B2PN (R3m): the biaxial strain in the (11-20) plane for a given mean nearest-neighbour distance

This search looks for the biaxial strain in the (11-20) plane that gives B2PN (R3m) a mean nearest-neighbour distance of 1.702 Å ± 0.001 Å. The runs are made with GFN1-xTB in tblite 0.8.0. The available settings are limited to -0.8, 0, +0.8 and +1.6 %.

The first run, at 0 %, gives 1.698 Å.

So far the value is too low. It is known that stretching a crystal usually moves its atoms apart. This points to +0.8 % as the next setting. The result is 1.702 Å. The result is close enough to the target. No further runs are needed.